Calculations with VASP at the r2SCAN level were used to find the biaxial strain in the (110) plane for which the volume per atom of Pd (fcc) lies within 0.010 Å³ of 14.876 Å³. Only a fixed set of settings could be run, namely -3, -2, -1 and 0 %.

I began at −2 %, which gave 14.795 Å³. The last result was too low, and because stretching a crystal usually gives it more volume, the following run used 0 %. It returned 14.984 Å³. According to a linear estimate, the target lies at about −1.1 %. The run at −1 %, as close to this as the settings allow, gave 14.882 Å³. Since this value lies within the tolerance, no further runs were needed, and the search took three runs in total.

For reference, every run mentioned in this article appears in the table below, in the sequence in which it was made.

```
strain (%)  volume per atom (Å³)
−2                        14.795
0                         14.984
−1                        14.882
```